To find the biaxial strain in the (001) plane at which Al2GeSe (I-42d) has a minimum direct gap of 1.156 eV (within 0.010 eV), calculations were run with PBEsol using Quantum ESPRESSO 7.5. The data set contains runs for 0, +1, +2 and +3 %, and for no other settings.

The first setting tried is 0 %, and the result is 1.295 eV. The first run used a setting at one end of the available range, and its value came out too high. Only settings on one side of it remain, so the next run uses +1 %. It gives 1.247 eV.

A linear estimate from the last two runs gives about +2.9 %. The next run is therefore at +3 %, the nearest available setting, and the result is 1.077 eV. The last two runs define a straight line that meets the target at about +2.1 %. The nearest setting available is +2 %, where the calculation gives 1.159 eV. This is within the tolerance, and the search ends after four runs.